## Finding a target ionisation energy among films that contain germanium

We search 15 films that contain germanium for an ionisation energy of 4.913 eV, within 0.090 eV. Each candidate is calculated in turn with PBEsol in VASP 6.6.1.

Earlier calculations provide the band gap for each candidate, as listed in the table.

| candidate | crystal structure | film | band gap (eV) |
|---|---|---|---|
| GeSnPCl(11-20) | R3m | 7.8 Å | 0.43 |
| GeSnS2(010) | Cm | 7.8 Å | 0.83 |
| CdGeP2(11-20) | R3m | 4.0 Å | 1.26 |
| Mg2Ge(111) | – | 11 Å, Mg at the surface | 0.48 |
| HfGeO4(100) | I-4m2 | 3.8 Å | 3.23 |
| GeSn4Te4Se(11-20) | R3m | 8.7 Å | 0.47 |
| Si2GeC(100) | Pmn2_1 | 9.7 Å | 0.32 |
| Sc2GeTe3Se(100) | Imm2 | 11.4 Å | 0.42 |
| Ge2SeS(010) | Cm | 9.6 Å | 0.55 |
| GeSn4Te5(100) | I4 | 4.9 Å | 0.23 |
| GeS(11-20) | R3m | 3.8 Å | 1.01 |
| MgGeAs2(010) | Pna2_1 | 12.6 Å | 1.04 |
| SiGeSn(100) | C2/m | 18.6 Å, H-capped | 0.23 |
| ScGe2SbTe5(010) | Cm | 8.9 Å | 0.26 |
| TiGeO4(100) | Pmn2_1 | 4.4 Å | 0.93 |

In earlier results for films that contain germanium, the band gap and the ionisation energy mostly rise together. A larger band gap thus points to a higher ionisation energy. This guides the choice.

First comes Mg2Ge(111). Its result is 3.356 eV. The value falls short of the target. A larger band gap is called for. CdGeP2(11-20) has 1.26 eV and gives 5.641 eV. The last two results suggest, on a straight line, a band gap of about 1.01 eV. So GeS(11-20) comes next, with 1.01 eV. It gives 4.954 eV. This is the crystal that was sought.